# A target effective electron mass among crystals that contain bismuth

The search covers 12 crystals that contain bismuth for an effective electron mass of 0.349 mₑ, within 0.010 mₑ. Each candidate is run separately with GLLB-SC in GPAW. The geometries used here were relaxed with PBEsol beforehand.

From earlier calculations, the candidates have the following band gaps:

```
candidate   structure  band gap (eV)
GaInBi2S6       P-6m2           1.03
BiSbSe3            C2           1.00
Sr6BiSbN2       Fm-3m           1.54
BiSbS3             C2           1.69
BiSbTe3            C2           0.35
SrCdBiF        P4/nmm           0.96
BaNaZrBiO6      F-43m           3.36
TlBiI4           Cmmm           1.76
KBiS2            R-3m           2.87
Cs2CuBiCl6      Fm-3m           2.40
TlBiCl4          Cmmm           3.20
LiTi2BiO6          R3           4.29
```

For crystals that contain bismuth, earlier results suggest that the effective electron mass is mostly larger where the band gap is larger, so the choice follows the band gap.

The search starts with BaNaZrBiO6, which gives 0.400 mₑ. The result is too high. Next comes TlBiCl4, whose band gap is smaller (3.20 eV). It gives 0.620 mₑ. Against the rule of thumb, TlBiCl4 lands further from the target. The band gap alone does not decide the result, and the search continues. To come down, the next choice is Cs2CuBiCl6, whose band gap of 2.40 eV is smaller. It gives 0.378 mₑ. This is too high. The next candidate should have a smaller band gap. TlBiI4, at 1.76 eV, gives 0.349 mₑ. The result meets the target of 0.349 mₑ, which ends the search with this crystal.